For Sc5Al3N8 (R-3m), we are looking for the strain along [1-100] under uniaxial stress that gives a mean nearest-neighbour distance of 2.0752 Å within 0.0040 Å. Each run is a SevenNet-l3i5+D3(BJ) calculation in SevenNet 0.13.0. The available settings are -4.5, -3, -1.5 and 0 %, and nothing in between can be run.

First up is the run at 0 %, which gives 2.1309 Å. Our current value is too high, and stretching a crystal usually moves its atoms apart. That tells us which side to search, so the next setting was -3 %, giving 2.0724 Å. We are now within the tolerance of the target, so no further runs are needed. In total the search took two runs. By interpolation between the runs, exactly 2.0752 Å lies at about -2.86 %.